Using PBE+D3(BJ) in VASP 6.6.1, we calculate the mean nearest-neighbour distance of Mo2TeSe2S (P3m1) at several settings of the biaxial strain in the (0001) plane, looking for the one that gives 2.528 Å within 0.001 Å. Runs are available at 0, +0.5, +1 and +1.5 % and at no other settings.

We start at 0 % and get 2.521 Å. A value that is too low can be corrected with some basic physics: stretching a crystal usually moves its atoms apart. So we move to +1 %. This gives 2.528 Å. We are now close enough to the target of 2.528 Å, and the search is complete after two runs.